**Screening crystals of space group Fm-3m for a target effective electron mass**

Objective: one of 12 crystals of space group Fm-3m with an effective electron mass of 0.37 mₑ, to within 0.01 mₑ. Method: LAK in VASP 6.6.1, one candidate per run. Crystal structures were relaxed beforehand with r2SCAN.

Earlier calculations give the minimum direct gap of each candidate:

```json
[
  {"candidate": "Ba2ZrPbO6", "minimum direct gap (eV)": 2.821},
  {"candidate": "Cs2RbAsBr6", "minimum direct gap (eV)": 3.232},
  {"candidate": "BaSrHf2O6", "minimum direct gap (eV)": 4.485},
  {"candidate": "K2AuSbCl6", "minimum direct gap (eV)": 1.846},
  {"candidate": "K3InCl6", "minimum direct gap (eV)": 4.649},
  {"candidate": "Na2AgSbBr6", "minimum direct gap (eV)": 2.388},
  {"candidate": "K2AgSbBr6", "minimum direct gap (eV)": 2.389},
  {"candidate": "Li2AgSbBr6", "minimum direct gap (eV)": 2.388},
  {"candidate": "K2GeBr6", "minimum direct gap (eV)": 1.147},
  {"candidate": "K2ScAuCl6", "minimum direct gap (eV)": 2.915},
  {"candidate": "Rb2AgSbBr6", "minimum direct gap (eV)": 2.388},
  {"candidate": "Cs2AgSbBr6", "minimum direct gap (eV)": 2.398}
]
```

Earlier results for crystals of space group Fm-3m show that a larger minimum direct gap mostly accompanies a larger effective electron mass. This trend guides the choice of candidates.

Initial candidate: BaSrHf2O6, with 0.49 mₑ.

Since the result is too high, the next candidate has a smaller minimum direct gap. Cs2RbAsBr6, with 3.232 eV, gives 0.51 mₑ.

Contrary to the rule, the result for Cs2RbAsBr6 is further from the target. Minimum direct gap therefore does not fully control the result. Since the result is too high, the next candidate has a smaller minimum direct gap. K2AuSbCl6, with 1.846 eV, gives 0.28 mₑ.

The result is too low. Next is a crystal with a larger minimum direct gap: Ba2ZrPbO6, with 2.821 eV. It gives 0.37 mₑ.

This crystal meets the criterion. The search ends after four runs.